Using UPET 0.3.1 with PET-OMat-S, we search for the biaxial strain in the (0001) plane at which ZrHfNbN3 (P3m1) has a density of 9.60 g/cm³, to within 0.01 g/cm³. Runs can be done at 0, +0.5, +1 and +1.5 %, but not at any setting in between or beyond.

We start at 0 % and get 9.64 g/cm³. The value we have is too high, and we know that stretching a crystal usually lowers its density. That points us to +1 %. This run gives 9.55 g/cm³. A linear estimate from the last two runs points to about +0.44 %. We use +0.5 %, the nearest setting we can run, and obtain 9.60 g/cm³. That falls close enough to 9.60 g/cm³, and the search is done.